There are 12 films with (100) faces to choose from, and the one wanted has an ionisation energy of 5.38 eV, to within 0.10 eV. Its ionisation energy is found by calculations with r2SCAN in GPAW, done for one candidate after another. The crystal structures used here had been relaxed beforehand with a different method, PBEsol. From previous calculations, the band gap is known for all of the candidates. These values are collected in the table.

| candidate | crystal structure | film | band gap (eV) |
|---|---|---|---|
| BaLiGaP2(100) | I-4m2 | 7.9 Å | 0.15 |
| AlGaS3(100) | C2/m | 22.7 Å | 1.18 |
| NaLiGa2Te4(100) | I-4 | 6.8 Å | 1.60 |
| Si3Ge(100) | Pmn2_1 | 11.6 Å, H-capped | 1.17 |
| TiGeO4(100) | Cmmm | 9.6 Å | 1.53 |
| AlGa2As2P(100) | I-4m2 | 4.0 Å | 2.01 |
| Pb2SeS(100) | Pmn2_1 | 8.6 Å | 1.27 |
| Ga2AsP(100) | Pmn2_1 | 7.9 Å | 1.38 |
| Ga2O3(100) | C2/m | 11.9 Å | 2.90 |
| Al5As4P(100) | Imm2 | 6.0 Å | 0.51 |
| SiGe3(100) | P-4m2 | 13.9 Å, H-capped | 1.07 |
| Al2GaP3(100) | Imm2 | 7.7 Å | 1.64 |

The choice of candidates was guided by a trend seen in earlier results for films with (100) faces: those with a larger band gap mostly have a higher ionisation energy.

For the first candidate, AlGa2As2P(100), the calculated ionisation energy is 5.69 eV. The value is too high. The next choice is therefore Al2GaP3(100), which has a smaller band gap of 1.64 eV, and its result is 5.93 eV. With Al2GaP3(100), the value moved away from the target instead of closer, which shows that the band gap does not decide everything. The search therefore continues. Since the result is above the target, a crystal with a smaller band gap is chosen next. This is Ga2AsP(100), whose band gap is 1.38 eV, and it gives 5.43 eV. With this value inside the tolerance, this crystal is the one that was looked for.